# Crystals that contain palladium: picking a crystal with the desired longitudinal speed of sound

There are 10 crystals that contain palladium to choose from, and the goal is a longitudinal speed of sound of 5.52 km/s within 0.07 km/s. Candidates are calculated in turn with PET-OMat-S in UPET. For each candidate the mean atomic mass is already available, as listed here.

| candidate | structure | mean atomic mass (u) |
|---|---|---|
| CoPdSi2 | P4mm | 55.38 |
| CoNi2Pd | Pmm2 | 70.68 |
| TiPdTe2S2 | P2/m | 78.93 |
| Sr2PdWO6 | Fm-3m | 56.15 |
| Ni2PdRu2Si10 | R3m | 47.12 |
| Sr4MnPdO6 | C2/m | 50.65 |
| PdPtGe | I-4m2 | 124.71 |
| Pd2Pt3RuSi3 | Amm2 | 109.27 |
| FeAgPd6 | P4/mmm | 100.28 |
| Co2NiPd2Si10 | Immm | 44.68 |

Among crystals that contain palladium, a higher mean atomic mass has mostly gone with a lower longitudinal speed of sound in earlier results, so the next candidate is chosen accordingly.

The search begins with PdPtGe, which gives 4.12 km/s. Too low. The next candidate is TiPdTe2S2, whose mean atomic mass is lower at 78.93 u, and it gives 3.24 km/s. The value for TiPdTe2S2 went away from the target despite its mean atomic mass, so that property alone does not settle it. The search goes on from here. To bring the value up, the next candidate has a lower mean atomic mass: Ni2PdRu2Si10 (47.12 u). The result is 5.79 km/s. The straight line through the two most recent results crosses the target at a mean atomic mass of about 50.49 u. Sr4MnPdO6, at 50.65 u, is the closest candidate left and gives 5.51 km/s. That matches the target within the tolerance, so the search stops with this crystal.